Here the search runs over 13 crystals of space group P6/mmm, seeking a density of states near the Fermi level of 0.32 states/eV per atom within 0.02 states/eV per atom. We compute one candidate at a time, with WC in SIESTA.

From earlier calculations, the candidates have these values of volume per atom:

| candidate | volume per atom (Å³) |
|---|---|
| Li2Ag | 15.67 |
| HfTiB4 | 9.13 |
| Li2Zn | 14.47 |
| SrAg5 | 21.14 |
| HfNbB4 | 9.47 |
| ScB2 | 9.87 |
| LaCu2 | 19.95 |
| ZrP2 | 16.23 |
| MgCu2 | 13.91 |
| LuB2 | 10.90 |
| ZrB2 | 10.13 |
| LiC6 | 8.73 |
| LaFe3Sn2 | 18.82 |

Among crystals of space group P6/mmm, a larger volume per atom has mostly gone together with a higher density of states near the Fermi level in earlier results, and we use this to choose.

The search begins with ZrB2, which gives 0.10 states/eV per atom.

The value is below the target, so we turn to a crystal with a larger volume per atom. For Li2Zn, at 14.47 Å³, the result is 0.37 states/eV per atom.

A straight line through the last two results puts the target at a volume per atom of about 13.67 Å³. Of the candidates left, MgCu2 comes nearest (13.91 Å³), and it gives 0.33 states/eV per atom.

Since the result lies within the tolerance, this is the crystal sought and no further candidates need checking.